# Identifying a crystal with a given band gap among crystals of three elements

The task is to find, among 11 crystals of three elements, a crystal whose band gap is 2.01 eV, within 0.20 eV. Each candidate is calculated in turn with PBE0 as implemented in VASP 6.6.1. The geometries were taken from a preceding relaxation with PBEsol.

As a guide, the known values of the mean atomic mass are listed below for each candidate.

| candidate | structure | mean atomic mass (u) |
|---|---|---|
| KAlF4 | P4/mbm | 23.7 |
| ZrHfO4 | P-4m2 | 55.6 |
| CdTiO3 | R-3 | 41.7 |
| ScGa3O6 | R3 | 35.0 |
| CsPb2Cl5 | I4/mcm | 90.6 |
| HfTiO4 | I4_1/a | 48.4 |
| GaAlAs2 | F-43m | 61.6 |
| YScO3 | P6_3/mmc | 36.4 |
| AlB2As3 | I-4m2 | 45.6 |
| Tl3Cu5O4 | C2 | 82.9 |
| Si2GeO6 | C2 | 25.0 |

In crystals of three elements, as earlier results show, those with a higher mean atomic mass mostly have a smaller band gap. The search is directed accordingly.

1. A first calculation for CdTiO3 yields 5.39 eV.
2. The result lies above the target. Moving to a higher mean atomic mass, we calculate GaAlAs2 (mean atomic mass 61.6 u) and find 2.40 eV.
3. Because this is too high, the search moves to Tl3Cu5O4, a crystal with a higher mean atomic mass of 82.9 u. Its result is 2.00 eV.

This value agrees with the target of 2.01 eV within the tolerance, so this crystal is the one looked for.